A crystal with a set effective electron mass among crystals that contain caesium

Which of 14 crystals that contain caesium has an effective electron mass of 0.611 mₑ, within 0.020 mₑ? The effective electron mass is calculated for one candidate at a time, with r2SCAN+D3(BJ) in GPAW 26.7.0.

Table of minimum direct gaps, one per candidate, from earlier calculations:

| candidate | minimum direct gap (eV) |
|---|---|
| CsPbI2Br (P4/mmm) | 1.625 |
| CsNaF2 (P4/mmm) | 4.918 |
| CsSnI2Br (P4/mmm) | 0.358 |
| CsPbBr3 (cubic perovskite) | 1.896 |
| Cs2SiF6 (Fm-3m) | 8.223 |
| CsGeI2Br (P4/mmm) | 0.491 |
| Cs2SnI4BrCl (I4mm) | 0.650 |
| CsPbCl3 (cubic perovskite) | 2.302 |
| Cs2S (rutile) | 1.472 |
| Cs2CdCl2F2 (P4/mmm) | 4.535 |
| CsPbI3 (cubic perovskite) | 1.577 |
| Cs2SnF6 (Fm-3m) | 6.904 |
| CsBe2BO3F2 (R32) | 6.882 |
| CsRbH2 (R-3m) | 2.861 |

Among crystals that contain caesium, a larger minimum direct gap mostly goes with a larger effective electron mass. This is known from earlier results. The search uses it to pick candidates. First: CsPbCl3. Result: 0.273 mₑ. The result is below the target. Cs2SnF6 has a larger minimum direct gap (6.904 eV) and is tried next. It gives 0.673 mₑ. By a straight line through the last two points, the target lies at a minimum direct gap of about 6.191 eV. The next pick is CsBe2BO3F2 (6.882 eV), which gives 0.505 mₑ. No crystal found. Expected minimum direct gap: between 6.882 eV and 6.904 eV, going by the results and the rule used to guide the search. No candidate left to try lies in that interval. Best result was Cs2SnF6, with 0.673 mₑ.